Our question: at what biaxial strain in the (0001) plane does the in-plane stress of Cd2TeSe (R3m) reach −1.782 GPa, within 0.200 GPa? We answer it with PBE calculations in CP2K. Runs are possible at -2.4, -1.2, +1.2 and +2.4 %, and at no other setting.

We begin with a run at +1.2 %. It returns 0.834 GPa. Physics tells us that more stretching needs more tensile stress. The value is too high, so we step to −1.2 %. The result is −0.883 GPa. A linear estimate from the last two runs puts the target near −2.5 %. We take the closest setting we have, −2.4 %. The result is −1.815 GPa. The result lies within the tolerance. The search is over after three runs.